This example searches among 14 crystals that contain gallium. The goal is a band gap of 3.683 eV, within 0.060 eV. Each run calculates one candidate with PBE+D3 in GPAW. Structure relaxation was done earlier, with PBE.

The table lists the known mean atomic mass of each candidate.

```json
[
  {"candidate": "Al2GaBSb4", "structure": "Pm", "mean atomic mass (u)": 77.7},
  {"candidate": "Ga2SbP", "structure": "P3m1", "mean atomic mass (u)": 73.0},
  {"candidate": "AlGaIn2Sb4", "structure": "P1", "mean atomic mass (u)": 101.7},
  {"candidate": "GaAl3As4", "structure": "Pm", "mean atomic mass (u)": 56.3},
  {"candidate": "GaInAsP", "structure": "I2_12_12_1", "mean atomic mass (u)": 72.6},
  {"candidate": "AlGaSe3", "structure": "C2/m", "mean atomic mass (u)": 66.7},
  {"candidate": "Ga5In3SbAsP6", "structure": "Cm", "mean atomic mass (u)": 67.2},
  {"candidate": "AlGaO3", "structure": "R-3", "mean atomic mass (u)": 28.9},
  {"candidate": "Al2Ga3As4P", "structure": "Cm", "mean atomic mass (u)": 59.4},
  {"candidate": "AlGaIn2Sb4", "structure": "Pmm2", "mean atomic mass (u)": 101.7},
  {"candidate": "AlGa3In2P6", "structure": "C2", "mean atomic mass (u)": 54.3},
  {"candidate": "Al2Ga3Sb2As2P", "structure": "Cm", "mean atomic mass (u)": 68.7},
  {"candidate": "AlGaSbP", "structure": "R3m", "mean atomic mass (u)": 62.4},
  {"candidate": "Al2Ga2InAsP4", "structure": "Cm", "mean atomic mass (u)": 50.7}
]
```

To choose, we look at earlier results for crystals that contain gallium. There, a smaller band gap mostly goes with a higher mean atomic mass.

First we calculate Ga5In3SbAsP6. This gives 0.000 eV. The value is below the target. The next candidate should have a lower mean atomic mass. We take AlGaO3, whose mean atomic mass is 28.9 u. The result is 3.646 eV. The search ends here, since this crystal is the one we looked for.